The aim is to find the share of S replaced by O at which the mean nearest-neighbour distance of CrSBr (single layer) reaches 2.38 Å, within 0.01 Å. This is determined by calculations with LDA in SIESTA. The set of admissible settings is restricted to 0, 25, 50, 75 and 100 %.

An initial calculation at 50 % yields 2.24 Å. The result lies below the target. To establish which way the value moves, a further run is made at 25 %. It yields 2.26 Å. The change was in the correct direction but insufficient. Continuing to 0 % gives 2.38 Å. This value agrees with the target of 2.38 Å within the tolerance, so no further run is required.